This brief records a search for the biaxial strain in the (0001) plane that brings the minimum optical phonon frequency of ZnSnO3 (R3c) to 93 cm⁻¹, to within 1 cm⁻¹, using PBE as implemented in the unnamed plane-wave code. Results can be obtained at 0, +1, +2 and +3 %. Intermediate or additional settings are not available.

At 0 %, the initial calculation yields 99 cm⁻¹.

An extreme setting was used for the first run, and the resulting value exceeded the target. The remaining settings all lie on one side of it. Of these, +2 % came next and gave 93 cm⁻¹.

This meets the target within the tolerance. The search concludes after two runs.